The question here is at which pressure the lattice parameter a of H4CN2O (P-42_1m) reaches 5.013 Å, within 0.030 Å. We answer it with CHGNet 0.3.0+D3(BJ) calculations in the chgnet package. The available settings are limited to 0, 2, 4 and 6 GPa.

At 0 GPa, the first calculation yields 5.516 Å. Our current value is too high, and pressure usually shortens the lattice parameters. The search therefore moves to 2 GPa, which gives 5.277 Å. From a straight line through the previous two runs, the estimate is about 4.2 GPa. The next run is at 4 GPa, as near to it as we can get, giving 5.106 Å. A linear estimate from the last two runs points to about 5.1 GPa. The nearest setting we can use is 6 GPa, and it gives 4.997 Å. The result is close enough to the target, so we are done after four runs.